This section describes a search for the share of Pb replaced by Sn that brings the volume per atom of CsPbF3 (cubic perovskite) to 20.87 Å³, within a tolerance of 0.07 Å³. All runs used PBEsol in GPAW. The setting can take only the values 0, 25, 50, 75 and 100 %, and no other values were available for the calculations.

Starting at 0 %, we obtain 22.18 Å³.

Because the first run was made at an extreme setting and its value came out too high, the search can move in one direction only. With 25 %, the result is 21.83 Å³.

Fitting a straight line to the last two points gives an estimate of about 94 %. The next run is at the nearest available setting, 100 %, and gives 20.84 Å³.

That result lies within the tolerance, so the search stops after three runs.